We searched for the biaxial strain in the (0001) plane that brings the density of CdPbSeS (R3m) to 7.169 g/cm³ within 0.008 g/cm³, using PBE in VASP. We can run at -0.8, 0, +0.8 and +1.6 % and at no other setting.

The first run, at 0 %, gives 7.108 g/cm³. The value so far is too low. Since stretching a crystal usually lowers its density, the next setting is -0.8 %, which gives 7.164 g/cm³. The result is within tolerance, which ends the search after two runs.